We search 13 crystals that contain lithium for a Fermi velocity of 7.037 ×10⁵ m/s within 0.200 ×10⁵ m/s, calculating each candidate separately with PBE in Elk 10.4.9. Before these calculations, we relax all crystal structures with PBEsol. We already know the mean atomic mass of every candidate, as the following table shows.

| candidate | mean atomic mass (u) |
|---|---|
| Li2AuGe (F-43m) | 71 |
| Li3Zn (Fm-3m) | 22 |
| Li3Al (I4/mmm) | 12 |
| Li2AlAg (F-43m) | 37 |
| LiInSe (P4/mmm) | 67 |
| LiMoO2 (R-3m) | 34 |
| LiSbS2 (Pmmm) | 48 |
| LiHg (CsCl type) | 104 |
| LiSc (CsCl type) | 26 |
| LiAs (NiAs type) | 41 |
| LiIn2Pt (Heusler) | 108 |
| Li3Pt (Fm-3m) | 54 |
| Li2GaPt (F-43m) | 70 |

The search draws on a trend from earlier results: crystals that contain lithium with a higher mean atomic mass mostly have a higher Fermi velocity.

For Li3Pt, the first candidate, the calculation yields 6.463 ×10⁵ m/s. Since the value is too low, we move to a higher mean atomic mass and calculate Li2GaPt (70 u), which yields 8.638 ×10⁵ m/s. A linear estimate through the last two results gives a mean atomic mass of about 58 u for the target. LiInSe, at 67 u, comes closest among those left and yields 7.167 ×10⁵ m/s. LiInSe meets the target with 7.167 ×10⁵ m/s, after three runs.